For SnSiO4 (Cmmm), we look for the biaxial strain in the (010) plane that gives a band gap of 1.999 eV (within 0.020 eV). Calculations with PBE in Quantum ESPRESSO 7.5 will tell us. Before these calculations, each structure was relaxed with PBEsol. Our choice is limited to -1, -0.5, 0, +0.5 and +1 %. Any other setting is outside what we can compute.

We begin with a run at 0 %. It returns 2.110 eV. The result lies above the target. One run gives no direction, so we test -1 %. That gives 2.357 eV. Fit a straight line to the last two points. The target falls at roughly +0.45 %. So we run at +0.5 %, the nearest setting. We get 1.987 eV. The result lies within the tolerance. The search is over after three runs.